The biaxial strain in the (0001) plane at which the mean nearest-neighbour distance of NiO2 (P-3m1) reaches 1.864 Å within 0.001 Å is sought. It is determined by PET-OMAD-S+D3(BJ) calculations with UPET. Results can be obtained at -1.5, -0.75, 0, +0.75 and +1.5 % and at no intermediate or additional settings.

At +0.75 %, a value of 1.862 Å is obtained. It is known that stretching a crystal usually moves its atoms apart. With the current value too low, +1.5 % was therefore chosen next, and 1.868 Å was obtained. The target of 1.864 Å is bracketed by the adjacent settings +0.75 % and +1.5 %, neither of which is close enough. The best available result is therefore 1.862 Å, from +0.75 %. A straight line between the two results reaches 1.864 Å at approximately +1.00 %.